## The biaxial strain in its plane required for a chosen band gap in Ge5Sn3Se4S4 (single layer)

We wish to determine the biaxial strain in its plane for which Ge5Sn3Se4S4 (single layer) has a band gap of 1.600 eV, allowing a tolerance of 0.030 eV. Each trial is a calculation with GLLB-SC, carried out in GPAW 26.7.0. All structures entered the calculations in the form obtained from an earlier relaxation with PBEsol. The search is restricted to the settings at which runs can be performed, namely 0, +1, +2 and +3 %.

Starting at 0 %, we obtain 1.173 eV. The first run was placed at one end of the range of settings, and its result came out too low. Only settings on one side are left to try, so the search moves to +2 %, which gives 1.596 eV. This lies within the tolerance of the target, and the search ends here after two runs.